# Picking a crystal from sheets that contain selenium by its electron affinity

Which of 11 sheets that contain selenium had an electron affinity of 4.858 eV, within 0.050 eV? To find out, we calculated the electron affinity of one candidate at a time, using PBE+D3 in CP2K.

We began by looking up the band gap of each candidate, which earlier calculations had already provided. These values are collected here.

| candidate | form | band gap (eV) |
|---|---|---|
| Bi2Se3 | single layer | 0.9 |
| In2Se3 | single layer | 0.5 |
| InBiSe3 | 2 layers | 0.6 |
| Sb4Se5S | single layer | 1.0 |
| BiSbTe2Se | turned 180°, Te over Te | 0.6 |
| InSe | 2 layers | 0.9 |
| SnSe2 | 4 layers | 0.5 |
| GaSe | 4 layers | 0.9 |
| Bi2Se2S | single layer | 0.9 |
| BiSbSe3 | single layer | 0.7 |
| Al2SeS | single layer | 2.0 |

We used a trend seen in earlier results for sheets that contain selenium: those with a larger band gap mostly had a smaller electron affinity. This guided which candidate we picked.

Our first calculation was for Bi2Se2S, which gave 5.218 eV. The last value was too high, so we looked for a larger band gap. With 1.0 eV, Sb4Se5S fit, and it gave 4.885 eV. This crystal met the target of 4.858 eV within the tolerance, so we stopped.